A worked search: matching a target mean nearest-neighbour distance among crystals that contain yttrium

Using PET-OMAD-S+D3(BJ) in UPET, we calculate the mean nearest-neighbour distance of one candidate at a time, looking among 9 crystals that contain yttrium for one that gives 2.27 Å within 0.01 Å. Here is the mean atomic mass of each candidate, known before the search begins.

| candidate | mean atomic mass (u) |
|---|---|
| YScInN3 (Imm2) | 48 |
| YSc2GaN4 (R3m) | 38 |
| YSc2InN4 (R3m) | 44 |
| Y2Al3BN6 (Cm) | 29 |
| LaYO3 (P3m1) | 55 |
| YTaO4 (P2/c) | 56 |
| Y2Sc3InN6 (C2/m) | 43 |
| YSc2Al3N6 (Amm2) | 29 |
| Cs2NaYBr6 (Fm-3m) | 86 |

For crystals that contain yttrium, earlier results suggest that a higher mean atomic mass usually goes with a larger mean nearest-neighbour distance. This helps us decide which candidate to try. First up is YSc2Al3N6, for which we obtain 2.04 Å. To bring the value up toward the target, we try Y2Sc3InN6, with a higher mean atomic mass of 43 u. The result is 2.24 Å. A linear estimate from the last two results suggests a mean atomic mass of about 45 u. Among the crystals still left, YSc2InN4 is nearest, at 44 u. Its result is 2.27 Å. We are now close enough to the target of 2.27 Å, and this crystal is the one we wanted.